The 16 films with (110) faces that contain silicon are searched for a work function of 4.43 eV, within 0.03 eV, by calculating one candidate at a time with PBEsol in VASP.

The table lists the mean nearest-neighbour distance of each candidate, as obtained in earlier calculations.

| candidate | crystal structure | film | mean nearest-neighbour distance (Å) |
|---|---|---|---|
| Sr2Si(110) | Pnma | 6.4 Å | 3.0017 |
| TiTaSi2Ge2(110) | F222 | 6.3 Å | 2.4559 |
| Si(110) | I4_1/amd | 6.7 Å | 2.4328 |
| W2MoSi6(110) | Fmmm | 3.9 Å | 2.3844 |
| TiCoSi(110) | – | 8 Å, Ti at the surface | 2.2934 |
| Hf2Ni3Si4(110) | Cmce | 7.2 Å | 2.3579 |
| NiSi2(110) | fluorite | 9.5 Å | 2.3015 |
| NiPtSi2(110) | P4mm | 9.2 Å | 2.3429 |
| WSiGe(110) | I4mm | 9.2 Å | 2.5444 |
| CoNiSi4(110) | I4_1/amd | 7.5 Å | 2.2995 |
| NiPt2IrSi4(110) | – | 9 Å, Ir at the surface | 2.3522 |
| CoMoSi(110) | half-Heusler | 9.7 Å | 2.3104 |
| NiSi(110) | Pmmn | 4.4 Å | 2.3173 |
| Ti2Si3Ge(110) | C222_1 | 11.9 Å | 2.5191 |
| WSi2(110) | I4/mmm | 9.1 Å | 2.5234 |
| CdCoIrSi(110) | P4mm | 4.0 Å | 2.4005 |

Among films with (110) faces that contain silicon, those with a larger mean nearest-neighbour distance have mostly had a smaller work function in earlier results, and the choice of candidates follows this. The search starts with W2MoSi6(110), whose work function comes out as 4.99 eV. The result is too high, so WSiGe(110) follows, with a larger mean nearest-neighbour distance of 2.5444 Å. It yields 4.44 eV. The value falls inside the tolerance, so the search stops with this crystal.